This section looks for a bulk modulus of 53 GPa among 14 crystals of space group R3m that contain arsenic, with a tolerance of 2 GPa. Calculations use MACE-MPA-0+D3(BJ) in MACE 0.3.16 and are done one by one. Earlier calculations give the mean nearest-neighbour distance for each candidate. These values are listed below.

| candidate | mean nearest-neighbour distance (Å) |
|---|---|
| Ga2In3As3P2 | 2.4931 |
| Sb3AsTe5S | 2.9197 |
| Al3GaSbAs3 | 2.4817 |
| InTl3CdAs4Se | 2.6637 |
| Al4SbAsP2 | 2.4021 |
| Ga5SbAs2P2 | 2.4130 |
| Al3Ga2As3P2 | 2.4041 |
| Al3In2As3P2 | 2.4549 |
| BeSnAs2 | 2.3729 |
| Sb3AsTe4Se2 | 2.9143 |
| Ga3B2SbAs4 | 2.2645 |
| In5Sb2As3 | 2.6852 |
| Al5As3P2 | 2.4021 |
| In5SbAs4 | 2.6660 |

Earlier data on crystals of space group R3m that contain arsenic show a trend. A larger mean nearest-neighbour distance mostly comes with a lower bulk modulus.

1. We start with Sb3AsTe5S, which gives 41 GPa.
2. The result falls short of the target. We move to In5Sb2As3, with a smaller mean nearest-neighbour distance of 2.6852 Å, and get 49 GPa.
3. The linear estimate for the mean nearest-neighbour distance is about 2.5679 Å. Ga2In3As3P2 comes closest among the remaining candidates, at 2.4931 Å. Result: 64 GPa.
4. Linear estimate: a mean nearest-neighbour distance of about 2.6340 Å. Nearest candidate left: InTl3CdAs4Se, with 2.6637 Å. Result: 51 GPa.

This crystal is the one that was looked for.